Our aim is a Fermi velocity of 4.29 ×10⁵ m/s for VPt (Pmma), within 0.01 ×10⁵ m/s. The setting to vary is the strain along [010] under uniaxial stress, and each run is an HSE06 calculation in the unnamed plane-wave code. Runs can be done at -1.6, -0.8, 0, +0.8 and +1.6 %, but not at any setting in between or beyond.

Our starting point is 0 %, which gives 4.17 ×10⁵ m/s.

Since the result is too low and the direction is not yet known, we make a second run at +0.8 %. The result is 4.10 ×10⁵ m/s.

A straight line through the last two runs reaches the target at about -1.37 %. The nearest available setting is -1.6 %, which gives 4.29 ×10⁵ m/s.

This lies within the tolerance, and we stop here after three runs.